# Screening crystals that contain nitrogen by mean nearest-neighbour distance

The goal here is to find, among 10 crystals that contain nitrogen, a crystal with a mean nearest-neighbour distance of 2.53 Å, within 0.04 Å. Each candidate is calculated separately with GFN1-xTB in tblite. Here are the candidates with their mean atomic mass, which is known in advance.

| candidate | structure | mean atomic mass (u) |
|---|---|---|
| AlB5N6 | R3 | 14 |
| Al3GaAs3N | Cm | 49 |
| Al6GaAs6N | Cm | 50 |
| In7As3P3N | Imm2 | 81 |
| Si5PbN8 | R-3m | 33 |
| B3P2N | P3m1 | 18 |
| ScAlGa2In4N8 | C2 | 49 |
| B4AsN3 | P3m1 | 20 |
| In6As5N | P3m1 | 90 |
| Ti2VCN2 | C2/m | 31 |

We can narrow the search with a trend seen in earlier results for crystals that contain nitrogen: those with a higher mean atomic mass mostly also have a larger mean nearest-neighbour distance.

The first candidate is Al3GaAs3N, with a mean nearest-neighbour distance of 2.17 Å.

Too low. The next choice is In7As3P3N, with a higher mean atomic mass of 81 u, and it yields 2.53 Å.

With a result this close to 2.53 Å, this crystal is the answer, found after two runs.